This section looks for a crystal among 14 films that contain boron whose electron affinity is 1.3 eV, give or take 0.1 eV. Candidates are calculated one by one with HSE06@PBE in GPAW. We used crystal structures relaxed earlier with r2SCAN. Earlier calculations give the band gap of each candidate, as listed below.

```
candidate,crystal structure,film,band gap (eV)
NaBF4(001),Cmcm,3.5 Å,9.636
AlBN2(11-20),R3m,7.1 Å,3.400
BP(10-10),wurtzite,16.5 Å,1.201
GaB2N3(100),Imm2,6.8 Å,3.367
AlBPN(11-20),P3m1,11.1 Å,2.320
LiBC(11-20),P6_3/mmc,5.5 Å,1.421
ZrBN2Cl(100),I-4m2,7.8 Å,3.902
AlGaBAs3(11-20),P3m1,7.7 Å,1.438
LiBO2(010),P2_1/c,4.4 Å,7.071
RbBSe3(001),P2_1/c,8.9 Å,2.675
B3P2N(100),Imm2,9.0 Å,1.976
Al2B3As5(100),C2,12.4 Å,1.423
BN(110),zinc blende,11.5 Å,3.959
AlB3P2N2(010),Cm,6.1 Å,1.814
```

Earlier work on films that contain boron suggests a helpful rule for them: where the band gap is larger, the electron affinity is mostly smaller. This guides the choice.

First up is Al2B3As5(100), which gives 3.5 eV. That is too high, so we turn to a crystal with a larger band gap: LiBO2(010), whose band gap is 7.071 eV. It gives 1.7 eV. With the result above the target, we try NaBF4(001), whose band gap of 9.636 eV is larger. Its result is 1.3 eV. This crystal fits the target of 1.3 eV, which ends the search.